The task is to find the strain along [001] under uniaxial stress at which Ge5C3 (P-43m) has a density of 5.369 g/cm³, to within 0.004 g/cm³. Calculations with GFN1-xTB, performed in tblite, provide the answer. Only the settings -2, -1, 0, +1 and +2 % can be used in the calculations.

At 0 %, the calculation yields 5.412 g/cm³.
The value obtained so far is too high. Since stretching a crystal usually lowers its density, the next run uses +2 %, which gives 5.369 g/cm³.
This meets the target: at +2 %, the value is 5.369 g/cm³.